Which of these 9 crystals that contain molybdenum has an elastic constant C11 of 537.0 GPa, within 10.0 GPa? To answer that, the candidates were calculated one at a time with PBEsol in the unnamed plane-wave code. The table below lists the formation energy for each candidate, as known from earlier calculations.

| candidate | formation energy (eV/atom) |
|---|---|
| TiTaMo (P3m1) | -0.094 |
| ZrTiMo2N4 (P3m1) | -1.061 |
| TiNbRhMo (F-43m) | -0.413 |
| Pd8Mo (I4/mmm) | -0.119 |
| TiCo6Mo (P-6m2) | -0.209 |
| MoSiAs (P4/nmm) | -0.337 |
| Ti3MoN4 (P-6m2) | -1.418 |
| MoO3 (ReO3 type) | -1.895 |
| NbPtMo2 (P4/mmm) | -0.167 |

Earlier results for crystals that contain molybdenum show that those with a higher formation energy mostly have a lower elastic constant C11. That gives a sensible way to choose which candidate to try.

The first candidate is TiCo6Mo, and its elastic constant C11 comes out at 464.9 GPa. Too low, so the next choice is a crystal whose formation energy is lower. That is TiNbRhMo, at -0.413 eV/atom, and it comes out at 398.8 GPa. The rule of thumb did not hold for TiNbRhMo, whose value moved away from the target. The formation energy is only part of the picture, and the search goes on. Since the value falls short, the next candidate is ZrTiMo2N4, whose formation energy of -1.061 eV/atom is lower. The result is 540.1 GPa. That does it: ZrTiMo2N4 gives 540.1 GPa, within range of 537.0 GPa, after three runs in total.